Calculations with PBEsol, performed in SIESTA, are used to determine the pressure at which YTaO4 (P-4m2) attains a lattice parameter c of 5.337 Å, to within 0.009 Å. The set of settings at which calculations were possible is limited to 0, 4, 8, 12 and 16 GPa.

The first calculation, at 8 GPa, gives 5.243 Å.

The search has so far produced a value that is too low. As pressure usually shortens the lattice parameters, the next run is made at 4 GPa, which returns 5.286 Å.

On a linear estimate from the last two points, the target should be reached at roughly -0.7 GPa. At 0 GPa, the nearest setting available, the calculation gives 5.341 Å.

The result is therefore within the tolerance, and the search concludes.